### The volume per atom of CeSb (rock salt) as a function of biaxial strain in the (001) plane

We look for the biaxial strain in the (001) plane that brings the volume per atom of CeSb (rock salt) to 30.07 Å³, to within 0.10 Å³, calculating with PBEsol in VASP. Calculations were possible only at -2, -1, 0, +1 and +2 %.

Our first run is at 0 %, and it comes out at 30.61 Å³. The value so far is too high. Since stretching a crystal usually gives it more volume, the next setting should lie on the side that corrects this, so we try -2 %, which gives 29.42 Å³. A straight line through the last two runs reaches the target at about -0.9 %. The nearest available setting is -1 %, which gives 30.01 Å³. The result is within the tolerance, so the search is complete after three runs in total.